Targeting a given change in volume per atom within point defects in crystals that contain indium

The search covers 10 point defects in crystals that contain indium, with the aim of finding a change in volume per atom of -1.71 % (tolerance 0.10 %). Candidates were calculated one after another with PBE+D3(BJ) in VASP.

The candidates and their distances to the site's neighbours, as obtained in earlier calculations, are as follows.

| candidate | crystal structure | defect | mean distance to neighbours (Å) |
|---|---|---|---|
| InSe | P-6m2 | Si-doped, cell of 32 atoms | 2.44 |
| In8Se7S | Pm | 12.5% Cd | 2.66 |
| InBrO | Pmmn | Cd-doped, cell of 24 atoms | 2.32 |
| Ga3InTeSe3 | P3m1 | P-doped, cell of 32 atoms | 2.49 |
| GaInSeS | R3m | Zn-doped, cell of 28 atoms | 2.38 |
| Ga4In2Se3S3 | Cm | 25% Si | 2.36 |
| In4Te2SeS | P3m1 | Sb-doped, cell of 32 atoms | 2.80 |
| In4TeSeS2 | P3m1 | Br-doped, cell of 32 atoms | 2.84 |
| Li2AlInS4 | I-4 | Ga-doped, cell of 32 atoms | 2.30 |
| GaIn3Se3S | P3m1 | Br-doped, −1.5% biaxial strain in the (0001) plane, cell of 32 atoms | 2.72 |

For point defects in crystals that contain indium, earlier results indicate that the change in volume per atom tends to be larger when the distance to the site's neighbours is larger. This was used to select the next candidate.

1. The calculation for Cd-doped InBrO, taken first, yields 0.35 %.
2. Too high. Moving to a smaller distance to the site's neighbours, the next candidate is Ga-doped Li2AlInS4 (2.30 Å), which yields -1.65 %.

With this result within the tolerance, the search is complete. It required two runs.